Screening crystals of space group Fd-3m by volume per atom

The task is to find which of 13 crystals of space group Fd-3m has a volume per atom of 8.4 Å³, give or take 0.2 Å³. Each candidate is calculated in turn with SevenNet-0, using SevenNet. The following table shows the mean atomic mass of each candidate, a property available before the search begins.

| candidate | mean atomic mass (u) |
|---|---|
| Si3N4 | 20.0 |
| Y2Ti2O7 | 35.0 |
| Fe3O4 | 33.1 |
| Cu3O4 | 36.4 |
| Mo2C | 68.0 |
| Zr2CO | 52.6 |
| Ti2C | 35.9 |
| Y2Zr2O7 | 42.9 |
| Y2Pb2O7 | 64.0 |
| Ca2Ta2O7 | 50.4 |
| RbTe2O6 | 48.5 |
| NaSn2 | 86.8 |
| Y2Hf2O7 | 58.8 |

In earlier results for crystals of space group Fd-3m, the mean atomic mass and the volume per atom have mostly risen together, so that a higher mean atomic mass meant a larger volume per atom. The search follows this trend.

We start with Fe3O4. Its volume per atom is 11.2 Å³. The last result lies above the target, which calls for a lower mean atomic mass. The candidate Si3N4, at 20.0 u, yields 8.4 Å³. This is close enough to the target of 8.4 Å³, so this crystal is the one the search was looking for, found after two runs.